The aim is a density of 2.352 g/cm³ for SiS2 (P3_221), within 0.010 g/cm³, and the setting to vary is the pressure. Each run is an r2SCAN calculation in the unnamed plane-wave code. The runs I have available cover 0, 1.5, 3 and 4.5 GPa and nothing in between.

At 1.5 GPa I obtain 2.442 g/cm³. I have a value that is too high. Because pressure raises the density, the next setting to try is 0 GPa, and it yields 2.353 g/cm³. This is close enough to the target of 2.352 g/cm³, and the search ends after two runs.